### Search among crystals of three elements for a target mean nearest-neighbour distance

The question is which of 13 crystals of three elements has a mean nearest-neighbour distance equal to 2.244 Å to within 0.030 Å. Candidates are calculated one after another with SOGGA, using VASP. The following table gives the mean atomic mass of every candidate, which is available in advance.

| candidate | mean atomic mass (u) |
|---|---|
| MnAlRe (I4mm) | 89.4 |
| MgCdO2 (P4/nmm) | 42.2 |
| Ga6As5N (P31m) | 67.2 |
| Pd5Pt3W4 (C2) | 154.4 |
| LiTaO3 (cubic perovskite) | 47.2 |
| CoNiSi2 (Pmn2_1) | 43.4 |
| NbV5Ni2 (P-4m2) | 58.1 |
| ScHfAl (P4/nmm) | 83.5 |
| Ru2WMo (P4/mmm) | 120.5 |
| Ta3MoC4 (Pmmm) | 85.9 |
| ScTaO4 (P2/c) | 48.3 |
| MgCN2 (R-3m) | 16.1 |
| Y3AlO6 (R3) | 39.0 |

Selection rule, valid for crystals of three elements: a higher mean atomic mass mostly indicates a larger mean nearest-neighbour distance, according to earlier results.

Starting with MnAlRe, the calculation yields a mean nearest-neighbour distance of 2.487 Å. Since the value exceeds the target, the search moves to a lower mean atomic mass. NbV5Ni2, at 58.1 u, gives 2.391 Å. The value is too high. CoNiSi2, with its lower mean atomic mass of 43.4 u, is calculated next and yields 2.255 Å. This crystal is the one sought, and the search ends.